Task: find the pressure at which Ca2OF2 (Cmmm) has a band gap of 2.854 eV, within 0.004 eV. The runs use LDA in Quantum ESPRESSO. All structures had been relaxed with r2SCAN first. That is a different method from the one used here. The choice of setting is limited to 0, 1.5, 3 and 4.5 GPa.

The first run is at 0 GPa. It gives 2.765 eV. Run one used an end setting and came out too low. That leaves settings on one side only. Next is 3 GPa, which gives 2.839 eV.

The last step helped, but more is needed. So the next run is at 4.5 GPa. It gives 2.852 eV. The result is close enough to 2.854 eV. The search ends after three runs.